The biaxial strain in the (0001) plane is varied until the band gap of BN (P6_3/mmc), calculated with HSE06@PBE in GPAW 26.7.0, lies within 0.006 eV of 4.896 eV. Before these calculations, all structures had been relaxed with rev-vdW-DF2. The choice is limited to -1.5, -1, -0.5 and 0 %, since runs are possible only there.

The first result, at 0 %, is 4.808 eV. Too low at the end of the range: the first run leaves only one side to search. Running -1 % next gives 4.893 eV. The search therefore ends, since the result is within the tolerance.